For BeO (wurtzite), we looked for the biaxial strain in the (10-10) plane at which the band gap was 10.08 eV, give or take 0.03 eV. We ran G0W0@LDA in ABINIT 10.8.3 at one setting after another. The structures used here came from an earlier relaxation with PBEsol. We restricted ourselves to 0, +0.8, +1.6 and +2.4 %, because no calculations could be carried out at any other setting.

We began with a run at 0 %, which gave 10.64 eV. We had started at one end of the range, and the result there was already too high. Because no setting lay further out on that side, the search could only continue in the other direction. The next run used +1.6 % and returned 10.29 eV. The last two runs defined a straight line, which met the target at about +2.56 %. We chose +2.4 % as the nearest setting, and it gave 10.10 eV. Since this was close enough to the target of 10.08 eV, no further runs were needed.